Finding the share of Ni replaced by Ag that gives FeNiPt2 (P4/mmm) a chosen lattice parameter c

At which share of Ni replaced by Ag does the lattice parameter c of FeNiPt2 (P4/mmm) reach 3.775 Å, within 0.010 Å? We answer this with PBE calculations in VASP. We can run the calculation only at 0, 33.3, 66.7 and 100 %.

At 66.7 %, the starting point, the calculation yields 3.801 Å. This value is too high, and one run does not tell us which way to go, so we add a second run at 33.3 %. It gives 3.743 Å. No available setting meets the target of 3.775 Å. It lies between the results for the neighbouring settings 33.3 % and 66.7 %, but both miss the tolerance. The search reports 66.7 % as the closest, with 3.801 Å, and a linear interpolation places the target at about 52 %.